Finding the pressure at which RbBr (rock salt) reaches a target bulk modulus

Calculations with PET-OMAD-S in UPET are used to determine the pressure at which the bulk modulus of RbBr (rock salt) equals 35.19 GPa, within a tolerance of 1.00 GPa. The setup permits calculations at 0, 1.5, 3 and 4.5 GPa, and no other values can be chosen.

A first calculation is made at 0 GPa. The result is 12.44 GPa. An extreme setting was tried first. Its result falls short of the target, which leaves settings on one side only. Next: 1.5 GPa, with 20.81 GPa. A straight line through the last two runs reaches the target at about 4.1 GPa. The nearest available setting is 4.5 GPa, which gives 34.89 GPa. With this value the target of 35.19 GPa is met within the tolerance, and the search is finished.